Search over thickness of a film with (11-20) faces for the wanted work function of ThPb (R-3m)

For ThPb (R-3m), we are looking for the thickness of a film with (11-20) faces that gives a work function of 3.284 eV within 0.007 eV. Each run is an r2SCAN+SOC calculation in the unnamed code. Before these calculations, we relaxed all structures with r2SCAN. For now, the set of settings we can run is limited to 3.5, 5.2, 7 and 8.7 Å.

We started at 3.5 Å and got 3.303 eV. A value that is too high from the very end of the range narrows things down to one side. Our next run therefore used 5.2 Å, and it returned 3.284 eV. This meets the target of 3.284 eV within the tolerance, and the search is finished.